We want to find the pressure at which MgSe (rock salt) has a shortest interatomic distance of 2.693 Å, give or take 0.007 Å. To get there we run PBE calculations in the unnamed plane-wave code. Keep in mind that runs are possible only at -2, -1, 0, 0.3, 0.7, 1.5, 3, 5, 7.5 and 10 GPa, and at no other setting.

At 0 GPa, our first calculation comes out at 2.754 Å. Here the physics tells us where to go: pressure usually brings the atoms closer together. Our value is too high, so we step to 0.7 GPa and get 2.744 Å. From the last two runs, a linear estimate says about 4.27 GPa. We go to 5 GPa, as close as we can get, and the result is 2.690 Å. This result is close enough to the target of 2.693 Å, which ends the search.